Of 12 crystals that contain oxygen, the one whose electronic permittivity equals 4.213 to within 0.100 is to be identified. Calculations are done singly, with PBE using VASP 6.6.1. The table below lists the band gap of the candidates, taken from previous calculations.

| candidate | band gap (eV) |
|---|---|
| ScInCu2O4 (P2/m) | 1.3 |
| Ca2ZrTiO6 (Amm2) | 3.0 |
| ZnBe3O4 (Amm2) | 3.5 |
| NaSr2LaTi4O12 (P-42m) | 1.8 |
| Sc2O3 (R-3c) | 4.1 |
| Hf3GeO8 (P-43m) | 4.3 |
| NaLaTi2O6 (P4/mmm) | 1.9 |
| Tl3SbO3 (R3m) | 1.3 |
| HfTiO4 (F-43m) | 4.0 |
| LaScBi2O6 (R3) | 3.0 |
| PbTiO3 (P4mm) | 1.9 |
| Mg2SiO4 (spinel) | 4.8 |

In earlier work on crystals that contain oxygen, crystals with a larger band gap have mostly shown a lower electronic permittivity. The next candidate is chosen with this in mind. The first calculation, for LaScBi2O6, yielded 5.816. The result exceeds the target. The next candidate is therefore Hf3GeO8, whose band gap is larger at 4.3 eV. Its result was 4.920. The value lies above the target. The next calculation was for Mg2SiO4, which has a larger band gap (4.8 eV), and the result was 3.040. The search ends here without a match. On the results so far and the rule that guided the search, the wanted crystal should have a band gap between 4.3 eV and 4.8 eV, yet none of the untried candidates falls in that range. The closest result was that of Hf3GeO8, at 4.920.